Let's find the biaxial strain in the (001) plane at which the maximum zone-centre phonon frequency without LO shift of GeSnO2 (P4/nmm) hits 562.62 cm⁻¹, within 3.00 cm⁻¹. We use CP2K 2026.2 with LDA for each run. The list of possible settings is short: -3, -1.5, 0, +1.5 and +3 %. Nothing outside that list can be run.

A first run at +1.5 % gives 535.48 cm⁻¹. Too low so far, and one run doesn't tell us the direction. We try 0 % next and get 549.64 cm⁻¹. Putting a straight line through the last two results puts the target at roughly -1.4 %. The closest setting is -1.5 %, and there we get 563.54 cm⁻¹. This result is close enough to the target of 562.62 cm⁻¹, which ends the search.